Task: find the pressure at which AgCl (rock salt) has a mean nearest-neighbour distance of 2.725 Å ± 0.005 Å, using PBE in SIESTA 5.4.2. Runs can be done only at 0, 2, 4, 6 and 8 GPa.

Starting point: 0 GPa, giving 2.811 Å. The value so far is too high. Since pressure usually brings the atoms closer together, the next setting is 4 GPa, which gives 2.740 Å.

The step was in the right direction but fell short. Continuing to 6 GPa gives 2.713 Å. The search ends without a match. 4 GPa and 6 GPa are adjacent settings whose results bracket 2.725 Å, but neither is within the tolerance. Closest: 6 GPa, giving 2.713 Å. A straight line between the two reaches the target near 5.1 GPa.

Below are the runs described above, in order of execution.

```
pressure (GPa)  mean nearest-neighbour distance (Å)
0                                             2.811
4                                             2.740
6                                             2.713
```